## Target effective hole mass within a set of crystals of space group R3m

Among 12 crystals of space group R3m, one is sought whose effective hole mass equals 0.802 mₑ to within 0.040 mₑ. Calculations with r2SCAN in GPAW 26.7.0 are made for a single candidate at a time. Earlier calculations give the following values of band gap for the candidates.

```
candidate	band gap (eV)
CdSnTe2	0.8
NbAu3Te3Se	1.1
NaPCO	2.9
ZnAlSbSe	0.6
NbAg3Te3Se	1.2
ZrSiC2	1.3
VCu3Se3S	1.0
NbCu3Te3Se	1.1
CaZnO2	2.0
AlGa3SbP3	0.9
ZrHfPb2O6	3.5
Sn4Se3S5	1.0
```

The choice is guided by earlier results for crystals of space group R3m, in which a larger band gap usually accompanies a larger effective hole mass. NaPCO is taken first, and its effective hole mass is 1.264 mₑ. The result lies above the target. The next choice, CaZnO2, has a smaller band gap of 2.0 eV and gives 1.467 mₑ. The result for CaZnO2 moved away from the target, against the rule of thumb, so the band gap is evidently not the only factor. The search continues. With the value above the target, a candidate with a smaller band gap is needed, and ZnAlSbSe (0.6 eV) gives 0.226 mₑ. Drawing a straight line through the two latest results gives a band gap of about 1.2 eV. NbAg3Te3Se, with 1.2 eV, is the nearest of those remaining and gives 0.463 mₑ. With the value below the target, a candidate with a larger band gap is needed, and ZrSiC2 (1.3 eV) gives 0.798 mₑ. This crystal is therefore the one being looked for.